For ScTe (NiAs type), the biaxial strain in the (0001) plane giving a density of 5.535 g/cm³, within 0.007 g/cm³, is located through PBE calculations in CP2K 2026.2. Runs are possible only at 0, +1, +2 and +3 %.

Run 1 is at 0 %: 5.581 g/cm³. Stretching a crystal usually lowers its density. As the value is too high, +2 % is the next setting to try. It gives 5.487 g/cm³. A straight-line estimate gives about +1.0 %. The nearest setting, +1 %, yields 5.534 g/cm³. This is close enough to 5.535 g/cm³. The search is complete.